Calculations with PBE0 in VASP 6.6.1 were made, one candidate at a time, to find which of 10 crystals of four elements had a band gap of 3.99 eV within 0.20 eV. These calculations used structures relaxed previously with PBE.

Known values of the mean atomic mass for the candidates were as follows:

| candidate | structure | mean atomic mass (u) |
|---|---|---|
| Al6Sb2As3P | Cm | 55.10 |
| NaSc3HgSb4 | P-43m | 93.94 |
| Rb3K3Ag2O2 | P4mm | 62.14 |
| CdHgTeSe | R3m | 129.89 |
| Y2Al3BN6 | P3m1 | 29.47 |
| Ba3Nb2ZnO9 | P-3m1 | 53.81 |
| Sc2AlGaO6 | Cm | 28.26 |
| Ba2TiSnO6 | Fm-3m | 53.72 |
| Al2GaBN4 | Pm | 23.82 |
| TaAg3Te2S2 | Cmm2 | 102.98 |

The candidates were ordered using earlier results for crystals of four elements: in those, a higher mean atomic mass mostly meant a smaller band gap.

The first candidate was Ba3Nb2ZnO9, with a band gap of 4.99 eV.

Since the value exceeded the target, Rb3K3Ag2O2, with its higher mean atomic mass of 62.14 u, was taken next, giving 1.71 eV.

From the last two results, a linear estimate placed the target near a mean atomic mass of 56.35 u. The candidate closest to this, Al6Sb2As3P with 55.10 u, gave 2.48 eV.

The search ended without a match. From the results so far and the rule that guided the search, the wanted crystal was expected to have a mean atomic mass between 53.81 u and 55.10 u, but none of the untried candidates fell in that range. The closest result was that of Ba3Nb2ZnO9, at 4.99 eV.